At which biaxial strain in the (001) plane does the mean nearest-neighbour distance of LaTaO4 (Cmc2_1) reach 2.0319 Å, within 0.0010 Å? PBE calculations in SIESTA answer this. No setting other than -3.6, -2.4, -1.2 and 0 % can be run.

A first calculation at 0 % returns 2.0392 Å. The current value is too high, and stretching a crystal usually moves its atoms apart. This points to −2.4 % as the next setting. It gives 2.0244 Å.

By a linear estimate the target lies at about −1.2 %. The run at −1.2 %, the nearest setting, gives 2.0315 Å. The value falls within the tolerance, and no further runs are needed.